# Finding the share of Bi replaced by P that gives Ca4BiSbO (I4mm) the density we want

Suppose we want the density of Ca4BiSbO (I4mm) to be 3.4 g/cm³, give or take 0.1 g/cm³. What share of Bi replaced by P is needed? Calculations with PBEsol, using Quantum ESPRESSO, will tell us. Only the following settings are available for the runs: 0, 33.3, 66.7 and 100 %.

We begin at 66.7 %, which gives 3.9 g/cm³. This is above the target. To see which way to move, we need a second run, so we try 33.3 % and get 4.3 g/cm³. We moved in the wrong direction. Going to the other side, at 100 %, gives 3.4 g/cm³. That meets the target: at 100 % the value is 3.4 g/cm³.

To sum up, the following table gathers the runs described so far, listed in the order in which they were done.

| share replaced (%) | density (g/cm³) |
|---|---|
| 66.7 | 3.9 |
| 33.3 | 4.3 |
| 100 | 3.4 |